Goal: find the biaxial strain in the (11-20) plane at which WMo2N3 (P-6m2) has a volume per atom of 9.868 Å³, within 0.020 Å³. We use PBEsol calculations in VASP. Values are available at -2, -1, 0, +1 and +2 %. Other settings have no entries.

At −2 %, the first run gives 9.617 Å³. The current value is too low. The next setting is −1 %, because stretching a crystal usually gives it more volume. The result is 9.735 Å³. By a straight line through the last two points, the target lies at about +0.1 %. Nearest setting: 0 %. Result: 9.859 Å³. That is within the tolerance. In total the search took three runs.

Below is the full list of runs, in the order they were made.

| strain (%) | volume per atom (Å³) |
|---|---|
| −2 | 9.617 |
| −1 | 9.735 |
| 0 | 9.859 |